### Finding the strain along [11-20] under uniaxial stress that gives HfTaMoC3 (P-3m1) a chosen volume per atom

Which strain along [11-20] under uniaxial stress yields a volume per atom of 11.15 Å³ (within 0.01 Å³) for HfTaMoC3 (P-3m1)? We answer with r2SCAN calculations in VASP 6.6.1. Runs are possible at -2.25, -1.5, -0.75 and 0 %, and at no other setting.

The first run, at 0 %, gives 11.29 Å³. We know that stretching a crystal usually gives it more volume. With the current value too high, this points to −1.5 %, which yields 11.20 Å³. The last two runs, joined by a straight line, reach the target near −2.33 %. The run at −2.25 %, the nearest setting, returns 11.15 Å³. That is close enough to the target 11.15 Å³, and the search ends. It takes three runs in total.